# Finding the right share of Pd replaced by Pt for a target density in PdSe (P4_2/m)

At which share of Pd replaced by Pt does the density of PdSe (P4_2/m) come to 7.524 g/cm³, within 0.200 g/cm³? I tried to answer this with PET-OMat-S calculations in UPET 0.3.1. I could only run the calculations at 0, 37.5, 62.5, 87.5 and 100 %, so the answer has to come from those settings.

The first calculation, at 37.5 %, comes out at 8.896 g/cm³.
Too high, but a single run does not show which way the value moves. A second run at 62.5 % gives 9.778 g/cm³.
Wrong direction. On the other side, at 0 %, the result is 7.514 g/cm³.
Since this is within the tolerance, there was no need for another run.